Matching a wanted shear modulus among crystals that contain molybdenum

The question is which of 13 crystals that contain molybdenum reaches a shear modulus of 225 GPa, within 7 GPa. We answer it by calculating one candidate after the other with PBEsol in the unnamed code. The formation energy of each candidate is known from earlier calculations and is listed below.

| candidate | structure | formation energy (eV/atom) |
|---|---|---|
| NbMoN2 | P6_3/mmc | −0.942 |
| TiMo3N4 | P-6m2 | −0.882 |
| Ti3Rh2Mo | P4/mmm | −0.614 |
| ZrNb2MoN4 | P-6m2 | −1.184 |
| HfMoSi | Ima2 | −0.588 |
| TiAl2Mo3C2 | P3m1 | −0.402 |
| WMoC | I-4m2 | −0.100 |
| TiTaMo2 | P2/m | −0.084 |
| VMoSiGe3 | Cm | −0.301 |
| PtWMo2 | P4/mmm | −0.084 |
| TiMoGe | P-62m | −0.459 |
| NbMoN2 | Pnnm | −0.912 |
| VMo2N3 | R32 | −0.823 |

Earlier results for crystals that contain molybdenum show that those with a higher formation energy mostly have a lower shear modulus. We use this to guide the choice.

1. The first candidate is NbMoN2 (P6_3/mmc), and its shear modulus comes out as 249 GPa.
2. This is too high, so we turn to a crystal with a higher formation energy: VMo2N3, whose formation energy is −0.823 eV/atom. It gives 229 GPa.

This is the crystal we were looking for, and the search ends here after two runs.